For TaVO5 (I4mm), the aim is a density of 4.33 g/cm³, within 0.02 g/cm³. The question is what pressure gets there, and PET-OMat-S calculations in UPET 0.3.1 answer it. Not every setting is open to calculation. Runs can be carried out at 0, 4, 8 and 12 GPa only.

A first calculation is made at 12 GPa. It returns 4.63 g/cm³.
It is well established that pressure raises the density. Given that the current value is too high, 8 GPa is the natural next choice, and it yields 4.47 g/cm³.
A linear estimate puts the target at about 4.5 GPa. With 4 GPa as the closest available setting, the calculation returns 4.34 g/cm³.
With that, the target of 4.33 g/cm³ is met within the tolerance after three runs.